**Finding the biaxial strain in the (100) plane that gives Sc4AlGaN6 (P4/nmm) the wanted density**

Question: at which biaxial strain in the (100) plane does Sc4AlGaN6 (P4/nmm) reach a density of 4.83 g/cm³, to within 0.01 g/cm³? The answer comes from PET-OMAD-S calculations run in UPET. Runs exist for -1.5, -0.75, 0, +0.75 and +1.5 % and for no other settings.

Starting at 0 %, we get 4.75 g/cm³. The value so far is too low. Since stretching a crystal usually lowers its density, the next setting to try is -1.5 %, which gives 4.87 g/cm³. From the last two runs, a linear estimate gives roughly -1.00 %. The next run is at -0.75 %, the nearest available, and gives 4.81 g/cm³. The search ends without a match. The target of 4.83 g/cm³ falls between the results for -1.5 % and -0.75 %, two neighbouring settings, and neither comes close enough. The nearest is -0.75 % at 4.81 g/cm³, and a linear estimate puts the target at about -1.00 %.